For TaNbCN (P3m1), we search for the biaxial strain in the (0001) plane that gives a density of states near the Fermi level of 0.579 states/eV per atom, within 0.005 states/eV per atom. Each run uses optB88-vdW in CP2K. A relaxation with PBE provides the crystal structures for these calculations. We can run the calculations only at -2.4, -1.2, 0, +1.2 and +2.4 %.

Starting at +2.4 %, we obtain 0.649 states/eV per atom. We begin at the edge of the range and get a value that is too high. This leaves one direction open, so we continue with +1.2 % and obtain 0.648 states/eV per atom. The direction is right but the step falls short. A run at −1.2 % gives 0.578 states/eV per atom. With 0.578 states/eV per atom at −1.2 %, the search ends after three runs.

The table gives the full list of runs in the order in which they were made.

```
strain (%)  DOS within 0.2 eV of the Fermi level (states/eV per atom)
2.4                                                             0.649
1.2                                                             0.648
−1.2                                                            0.578
```